# Screening crystals that contain oxygen for a target maximum zone-centre phonon frequency without LO shift

There are 10 crystals that contain oxygen to choose from. The aim is a maximum zone-centre phonon frequency without LO shift of 548.5 cm⁻¹, within 20.0 cm⁻¹. Candidates are calculated one after the other with AM05 in VASP. The table below lists the mean atomic mass of each candidate. These values are already known.

```
candidate           mean atomic mass (u)
CsLiCrO4 (F-43m)                   36.55
Be4Se3O (P-43m)                    36.12
Y2Sc2O (P4/mmm)                    56.74
ZrSiO4 (F-43m)                     30.55
Sr2TiPbO6 (P4/mmm)                 52.63
BeO (P4_2/mnm)                     12.51
SrMgO2 (P4/mmm)                    35.98
ZrHfO4 (P-4m2)                     55.62
Ag2O (Pn-3m)                       77.25
SrTiO3 (P4mm)                      36.70
```

Earlier results for crystals that contain oxygen show a pattern. Those with a higher mean atomic mass mostly have a lower maximum zone-centre phonon frequency without LO shift. This guides our choice among them.

The search begins with Sr2TiPbO6, which gives 784.9 cm⁻¹. The value lies above the target. So the next candidate should have a higher mean atomic mass. We take Ag2O, whose mean atomic mass is 77.25 u. The result is 554.1 cm⁻¹. This crystal meets the target within the tolerance. No further candidates are needed.